**Search among crystals of three elements for a target band gap**

Among 10 crystals of three elements, the one with a band gap of 6.63 eV, within 0.10 eV, is sought. The band gap is calculated with HSE06@PBE in GPAW for one candidate at a time. Relaxed structures from PBE+D3(BJ) served as input for the calculations reported here. The mean atomic mass of each candidate is already known and is listed in the following table.

```
candidate  structure  mean atomic mass (u)
CaPb2I6         P3m1                135.10
Sb2TeSe2        R-3m                105.81
ZnGa2S4          I-4                 47.58
Bi4Se5S           Pm                126.28
HgSnSe2           Cm                119.31
MoSeS             Pm                 68.99
GaTlS2          P3m1                 84.56
Ga7InTe8        P3m1                101.48
As2Se3S11        P-1                 46.21
BeBrCl          Pccm                 41.46
```

The choice of candidates is guided by earlier results for crystals of three elements, in which a higher mean atomic mass mostly goes with a smaller band gap. The calculation of ZnGa2S4 is carried out first and gives 3.46 eV. A lower mean atomic mass is sought in the next candidate because the last result lies below the target. This leads to BeBrCl, with 41.46 u, which gives 6.69 eV. The search ends here, since this crystal reaches the target of 6.63 eV within the tolerance after two runs.